Screening crystals of two elements by mean nearest-neighbour distance

Among 8 crystals of two elements, we look for one whose mean nearest-neighbour distance is 2.703 Å, to within 0.006 Å. Each candidate is calculated in turn with SevenNet-0, using SevenNet 0.13.0.

The table below gives the mean atomic mass of each candidate, which is known beforehand.

```
candidate             mean atomic mass (u)
TaGe2 (P6_222)                      108.74
Zr2P (P-62m)                         71.14
W2Mo (CdI2 type)                    154.54
WMo (Cmmm)                          139.90
In2Au (antifluorite)                142.20
PdSb3 (Im-3)                        117.93
V2Co (I4/mcm)                        53.61
HfMo2 (cubic Laves)                 123.46
```

Within crystals of two elements, earlier results show a higher mean atomic mass mostly paired with a larger mean nearest-neighbour distance, and this is what guides the choice here.

First we calculate HfMo2, which gives 2.836 Å. Since the value is too high, the next candidate is TaGe2, with a lower mean atomic mass of 108.74 u. Its result is 2.683 Å. The two latest results, taken on a straight line, point to a mean atomic mass of roughly 110.66 u. We choose PdSb3, whose mean atomic mass of 117.93 u is the nearest remaining, and obtain 2.705 Å. This crystal satisfies the search, which ends here after three runs.